The minimum direct gap across crystals of space group P-1 and the choice of a candidate

The task is to identify, among 14 crystals of space group P-1, a crystal whose minimum direct gap equals 1.9 eV within 0.1 eV. Calculations are performed with PBEsol in VASP for one candidate at a time. To guide the search, we use the mean atomic mass, which is known for each candidate and is shown below.

| candidate | mean atomic mass (u) |
|---|---|
| NbAlO4 | 30.65 |
| TiSi2GeO8 | 25.39 |
| Na4SnO4 | 30.52 |
| V2GaInO8 | 34.53 |
| Ca2MgP2H4O10 | 17.39 |
| Li4SiO4 | 13.32 |
| V2GaBiO8 | 42.38 |
| LiV4BiO12 | 33.98 |
| Li4GeO4 | 18.27 |
| ScV2GaO8 | 28.71 |
| Li4SnO4 | 23.39 |
| ZnGe2O5 | 36.33 |
| K4TeO5 | 36.40 |
| BaCdAs2O7 | 46.51 |

Among crystals of space group P-1, a higher mean atomic mass has in earlier results mostly gone together with a smaller minimum direct gap. The search uses this to decide which candidate to try.

1. As the first candidate we take Li4GeO4. Its minimum direct gap comes out at 4.1 eV.
2. Since the result lies above the target, we turn to a crystal with a higher mean atomic mass, namely V2GaInO8 at 34.53 u. It gives 1.9 eV.

The crystal therefore matches the target within the tolerance and is the one the search was looking for.